Crystals of the Cu3Au type screened for product of resistivity and mean free path

The target is a product of resistivity and mean free path of 9.490 ×10⁻¹⁶ Ω m², within 0.300 ×10⁻¹⁶ Ω m². The candidates are 11 crystals of the Cu3Au type. They are calculated one after the other with PBE in VASP 6.6.1.

The table lists the volume per atom of each candidate from earlier calculations.

| candidate | volume per atom (Å³) |
|---|---|
| ZrAl3 | 17.28 |
| PdIr3 | 14.67 |
| ScIn3 | 23.40 |
| ScGa3 | 17.53 |
| ZrHg3 | 22.11 |
| ScAl3 | 17.31 |
| Ca3Ag | 32.44 |
| MnNi3 | 11.35 |
| CoRh3 | 13.47 |
| Li3Cu | 15.25 |
| Ag3Sn | 19.40 |

Earlier results for crystals of the Cu3Au type show that a larger volume per atom mostly goes with a larger product of resistivity and mean free path. This guides the choice among these candidates.

The search begins with CoRh3. The result is 4.765 ×10⁻¹⁶ Ω m². Below target. We move to a larger volume per atom and calculate Ag3Sn, at 19.40 Å³. This gives 9.694 ×10⁻¹⁶ Ω m². This is within the tolerance. The search is complete.